**Finding the biaxial strain in the (11-20) plane that gives Al2Ga2InN5 (R3m) a chosen volume per atom**

We searched for the biaxial strain in the (11-20) plane that gave Al2Ga2InN5 (R3m) a volume per atom of 11.542 Å³, within 0.020 Å³. The calculations used PBEsol in VASP. The available settings were -2.4, -1.6, -0.8 and 0 %. No others could be used.

The search began at 0 %, which gave 11.788 Å³. We had a value that was too high. The physics was clear: stretching a crystal usually gives it more volume. So −1.6 % came next. Its result was 11.534 Å³. This was within the tolerance. The search stopped. By interpolation, exactly 11.542 Å³ corresponded to about −1.550 %.